## Finding the number of layers that gives GeBiTe3 (P-31m) a chosen minimum direct gap

Aim: find the number of layers at which GeBiTe3 (P-31m) has a minimum direct gap of 0.60 eV, within 0.04 eV. Method: LDA, run in VASP. Crystal structures were relaxed with r2SCAN+D3(BJ) before these calculations. The available settings are 1, 2, 3 and 4 layers, and no others.

The search begins at 2 layers, which gives 0.85 eV. Too high. The direction is not yet known, so a second run is made at 4 layers. It gives 0.51 eV. The target lies between the results at 2 layers and 4 layers, so the next run is at 3 layers. It gives 0.61 eV. That meets the target of 0.60 eV within the tolerance, so no further runs are needed.